At which biaxial strain in the (001) plane does the volume per atom of Cu4SbAs (P4mm) reach 15.330 Å³, within 0.020 Å³? Calculations with PET-MAD-S 1.6 in UPET answer this question. Calculations can only be run at 0, +0.75, +1.5 and +2.25 %.

The first run, at 0 %, gives 15.104 Å³. It is known that stretching a crystal usually gives it more volume. As the current value is too low, the next setting is +0.75 %, and it gives 15.226 Å³.

From a linear estimate through the last two runs, the target lies at about +1.39 %. The closest setting, +1.5 %, gives 15.338 Å³. That is close enough to 15.330 Å³, so the search stops after three runs.